Finding a crystal with a set electron affinity among films that contain sulfur

Which of 8 films that contain sulfur has an electron affinity of 3.146 eV, within 0.040 eV? We calculate the electron affinity one candidate at a time with HSE06 in VASP 6.6.1. Structural relaxation was done beforehand, with PBEsol. We start from the band gap of each candidate, known from earlier calculations:

```
candidate	crystal structure	film	band gap (eV)
Bi4Te3S3(010)	Cm	8.4 Å	1.5
CdHgS2(11-20)	P3m1	8.3 Å	2.3
MgHg2Te2S(100)	Imm2	4.5 Å	1.8
Pb3SeS2(001)	Immm	12.7 Å	1.5
BaS(110)	rock salt	11.2 Å	2.5
Hg2SeS(010)	Cm	10.6 Å	1.5
ZnBeS2(11-20)	R3m	9.0 Å	3.7
AlAgSeS(010)	Cc	8.2 Å	2.8
```

We choose candidates with one rule in mind: in earlier results for films that contain sulfur, those with a larger band gap mostly had a smaller electron affinity.

For Bi4Te3S3(010), the first crystal calculated, the electron affinity is 3.811 eV. The last value is too high. A larger band gap points to CdHgS2(11-20), at 2.3 eV, which gives 4.170 eV. The rule of thumb fails for CdHgS2(11-20), whose result moved away from the target. The band gap alone does not settle it, so we keep going. As the result exceeds the target, the search moves to a larger band gap. The next candidate, ZnBeS2(11-20) (3.7 eV), yields 3.167 eV. The result is close enough to 3.146 eV, so we have found the crystal we were after.